Task: find the pressure at which MoC (WC type) has a product of resistivity and mean free path of 16.48 ×10⁻¹⁶ Ω m², within 0.02 ×10⁻¹⁶ Ω m². The runs use PBE in VASP. The choice of setting is limited to 0, 3, 6, 9 and 12 GPa.

We begin at 0 GPa and get 16.62 ×10⁻¹⁶ Ω m². Run one used an end setting and came out too high. That leaves settings on one side only. Next is 6 GPa, which gives 16.34 ×10⁻¹⁶ Ω m².

The last two runs give a straight line. It reaches the target at about 3.0 GPa. We run at 3 GPa, the nearest setting, and get 16.47 ×10⁻¹⁶ Ω m². That is close enough. The search took three runs.